### Finding the biaxial strain in the (0001) plane that gives ScAgO2 (P6_3/mmc) the wanted density

This section looks for the biaxial strain in the (0001) plane that brings the density of ScAgO2 (P6_3/mmc) to 5.56 g/cm³ within 0.01 g/cm³. Each run is a vdW-DF-cx calculation in SIESTA. The available settings are -1, -0.5, 0, +0.5 and +1 %. Nothing in between can be computed.

We start at 0 % and get 5.60 g/cm³. We know that stretching a crystal usually lowers its density. With the current value too high, that points towards +0.5 %, and the run there gives 5.55 g/cm³. This value is close enough to the target, and we stop after two runs. Between the runs, an interpolation puts exactly 5.56 g/cm³ at roughly +0.400 %.